To find the pressure at which the lattice parameter a of LiLaMo2O8 (I-4) comes to 5.34 Å within 0.01 Å, we ran PBE calculations in SIESTA 5.4.2. The possible settings were 0, 2, 4 and 8 GPa, and runs were restricted to these.

We started at 8 GPa, which gave 5.19 Å. Because pressure usually shortens the lattice parameters and the last result was too low, the next setting followed directly: 4 GPa. Its run gave 5.26 Å. Drawing a straight line through the last two results put the target near -0.6 GPa. The closest setting we could use was 0 GPa. It gave 5.34 Å. With that, the target was met and the search was closed.